The target is a mean nearest-neighbour distance of 2.383 Å for Si (Ia-3), with a tolerance of 0.006 Å. The share of Si replaced by Ge is varied, and each setting is calculated with PBE in the unnamed code. Only the values 0, 37.5, 50, 87.5 and 100 % can be sampled in the calculations.

The first run, at 87.5 %, gives 2.458 Å. The value is too high. A second run, at 50 %, is needed to see which way to go. It gives 2.398 Å. From a straight line through the last two points, the target lies at about 41 %. The run at 37.5 % gives 2.383 Å. This value is close enough to the target. The search is complete after three runs.